This search looks for a crystal with a lattice parameter a of 4.3705 Å, within 0.0400 Å, among 10 crystals of space group P6_3mc that contain germanium. The lattice parameter a is calculated with LDA in VASP 6.6.1, one candidate at a time.

The mean atomic mass of every candidate is already known and is listed below.

| candidate | mean atomic mass (u) |
|---|---|
| NbNiGe | 75 |
| TiGeC2 | 36 |
| HfNiGe | 103 |
| Ge3Sn | 84 |
| GeC | 42 |
| TaNiGe | 104 |
| LuAuGe | 148 |
| SiGe | 50 |
| GePb2C | 125 |
| ZrNiGe | 74 |

The choice of candidates is guided by earlier results for crystals of space group P6_3mc that contain germanium. In these, the lattice parameter a is mostly larger when the mean atomic mass is higher. Candidate one is GeC. It yields 3.2018 Å. Since the value is too low, the next crystal needs a higher mean atomic mass. GePb2C has a mean atomic mass of 125 u. Its calculated value is 4.0273 Å. The value is too low. LuAuGe is calculated next, because its mean atomic mass of 148 u is higher. The result is 4.3471 Å. This is the crystal the search was looking for. It was found after three runs.